Screening crystals of space group Cmmm for a target net spin moment per atom

Which of 11 crystals of space group Cmmm reaches a net spin moment per atom of 0.91 μB, within 0.06 μB? To answer this, I computed the net spin moment per atom of one candidate at a time with TPSS in VASP 6.6.1. The crystal structures were relaxed beforehand with PBEsol. Earlier calculations provide the density of states near the Fermi level for each of the candidates. These values are collected in the table below.

| candidate | DOS within 0.2 eV of the Fermi level (states/eV per atom) |
|---|---|
| Cr4CN3 | 0.739 |
| CrRhS2O2 | 0.492 |
| Fe2CoPd | 0.816 |
| Fe2CoNi | 0.857 |
| RhMoS2O2 | 0.456 |
| MnCu3 | 0.457 |
| ZrFeH2 | 0.587 |
| Fe2CoPt | 0.886 |
| VFeO4 | 0.522 |
| VAlSe2O2 | 0.508 |
| FePt3 | 0.939 |

The choice of candidates was guided by earlier results for crystals of space group Cmmm, in which a higher density of states near the Fermi level was mostly accompanied by a larger net spin moment per atom.

I started the search with VAlSe2O2, whose net spin moment per atom came out as 0.23 μB.

The value falls short of the target. I therefore chose a candidate with a higher density of states near the Fermi level, namely Cr4CN3 (0.739 states/eV per atom), and obtained 0.94 μB.

This agrees with 0.91 μB within the tolerance, so no further candidates needed to be examined.